**A crystal with the chosen effective hole mass among crystals that contain fluorine**

Of 9 crystals that contain fluorine, I want the one whose effective hole mass is 0.84 mₑ, within 0.10 mₑ. Calculations with PBEsol in the unnamed plane-wave code are done for one candidate at a time.

The band gap of each candidate is known from earlier calculations and is listed below.

| candidate | band gap (eV) |
|---|---|
| CsSb4F13 (I-4) | 4.57 |
| CaMgBiF (P4/nmm) | 0.64 |
| Cs2PtClF5 (I4mm) | 2.42 |
| BaScBO3F2 (P-62c) | 5.11 |
| Ca2PbF6 (P-3m1) | 4.67 |
| SrF2 (Pnma) | 7.19 |
| LaTeF (P6_3mc) | 1.45 |
| Ba2CdSe2F2 (P-4m2) | 1.89 |
| Al2TlAgF8 (I4/mmm) | 2.96 |

Earlier results for crystals that contain fluorine show that those with a larger band gap mostly have a larger effective hole mass. This guides the choice of the next candidate.

1. The calculation for CaMgBiF, the first candidate, gives 0.37 mₑ.
2. The value falls short, so I move to LaTeF, where the band gap is larger (1.45 eV). It gives 0.88 mₑ.

With this, the crystal that meets the target of 0.84 mₑ is found, and the search ends.